# Finding a target minimum optical phonon frequency among crystals with the fluorite structure

Goal: pick, from 11 crystals with the fluorite structure, a crystal with a minimum optical phonon frequency of 165.6 cm⁻¹ within 6.0 cm⁻¹. The minimum optical phonon frequency comes from PBE runs in Quantum ESPRESSO 7.5, one candidate at a time. The following table gives the bulk modulus of the candidates, taken from earlier calculations.

```
candidate  bulk modulus (GPa)
PbCl2                   37.38
BaI2                    19.14
LiGa2                   35.14
BaBr2                   24.36
SrBr2                   27.81
CdF2                    93.79
BaF2                    53.88
SrCl2                   33.70
NiSi2                  145.28
CaF2                    77.99
HgF2                    85.80
```

Earlier results show a trend within crystals with the fluorite structure. A higher bulk modulus mostly comes with a higher minimum optical phonon frequency, which points to the next candidate.

1. The search begins with BaI2. Its minimum optical phonon frequency comes out at 70.8 cm⁻¹.
2. The value undershoots, so we select CaF2, whose bulk modulus of 77.99 GPa is higher. This gives 229.6 cm⁻¹.
3. The linear estimate from the last two results points to a bulk modulus near 54.27 GPa. We take BaF2 (53.88 GPa), the nearest of those left, and get 164.9 cm⁻¹.

That result matches the target within the tolerance, and this crystal is the one the search looks for.